We determine, with SevenNet-0 in SevenNet 0.13.0, the strain along [010] under uniaxial stress at which BaZr2PbO6 (Pmm2) attains a volume per atom of 15.444 Å³ to within 0.007 Å³. Calculations are available only at -1, -0.5, 0, +0.5 and +1 %.

The run at 0 % returns 15.367 Å³. Because stretching a crystal usually gives it more volume, a value that is too low points to +0.5 %. It gives 15.403 Å³. A straight line through the last two runs reaches the target at about +1.07 %. The nearest available setting, +1 %, gives 15.439 Å³. This meets the target of 15.444 Å³ within tolerance, ending the search after three runs.